### Crystals of three elements screened for effective electron mass

I used PBE in Elk to find which of 13 crystals of three elements reaches an effective electron mass of 0.488 mₑ. The tolerance was 0.020 mₑ, and each run covered one candidate.

Earlier calculations give the minimum direct gap of each candidate. Here they are:

```
candidate,structure,minimum direct gap (eV)
LiInS2,I-42d,2.2
Cs2ClF,R-3m,4.9
LiZnP,half-Heusler,1.5
NaLiS2,P6_3/mmc,0.9
ZnHgS2,P3m1,0.4
Al4Sb3As,P-43m,0.9
Zn4TeSe3,P-43m,1.0
Al2SbAs,P-4m2,0.7
SrHfO3,cubic perovskite,4.0
CdSnF4,R-3m,3.2
GaBP2,P-4m2,0.8
LaScO3,P3m1,3.7
CaSnO3,cubic perovskite,2.3
```

Among crystals of three elements, a larger minimum direct gap mostly goes with a larger effective electron mass. That is what earlier results show. It guided my choice here. LiZnP came first. Its effective electron mass is 0.322 mₑ. This falls short. CaSnO3 has a larger minimum direct gap, 2.3 eV, so I tried it next. It gives 0.202 mₑ. CaSnO3 took the result further from the target. That shows the minimum direct gap is only a rough guide. To bring the value up, I turned to a crystal with a larger minimum direct gap. That was SrHfO3, at 4.0 eV, which gave 0.483 mₑ. So this is the crystal that meets 0.488 mₑ.